Problem: find the pressure for which the calculated density of AlB5N6 (P-6m2) lies within 0.006 g/cm³ of 2.528 g/cm³. Method: LDA, in VASP 6.6.1. Only the following settings are available for runs: 0, 0.5, 1 and 2 GPa.

Starting at 0.5 GPa, we find 2.434 g/cm³.

Because pressure raises the density, a result that is too low points toward 2 GPa. Running at 2 GPa, we obtain 2.524 g/cm³. Since this is within the tolerance, the search is finished after two runs.